Screening crystals of space group I-42m by mean nearest-neighbour distance

Candidates: 11 crystals of space group I-42m. Target mean nearest-neighbour distance: 2.25 Å, within 0.02 Å. Method: SevenNet-l3i5 in SevenNet, one candidate at a time. Each candidate's mean atomic mass is listed below. No calculation is needed for it.

| candidate | mean atomic mass (u) |
|---|---|
| Cu2HgSnS4 | 72 |
| KNa2SbS4 | 42 |
| ScZr2CuO6 | 39 |
| KNb2BiO6 | 53 |
| NaLaHf2O6 | 61 |
| FeCu2SnSe4 | 77 |
| CdCu2SnTe4 | 109 |
| SrCaPb2O6 | 64 |
| MgZn3Te4 | 91 |
| Rb3NbO8 | 40 |
| MgZnHg2Se4 | 101 |

For crystals of space group I-42m, mean atomic mass and mean nearest-neighbour distance tend to rise together. Earlier results show a higher mean atomic mass mostly paired with a larger mean nearest-neighbour distance. This steers the choice.

Rb3NbO8 is calculated first. It gives 1.90 Å. The result is too low. Next is Cu2HgSnS4, with a higher mean atomic mass (72 u). It gives 2.38 Å. Linear estimate for the mean atomic mass: about 63 u. Nearest remaining candidate: SrCaPb2O6, at 64 u. Result: 2.26 Å. The result matches 2.25 Å. This crystal is the answer.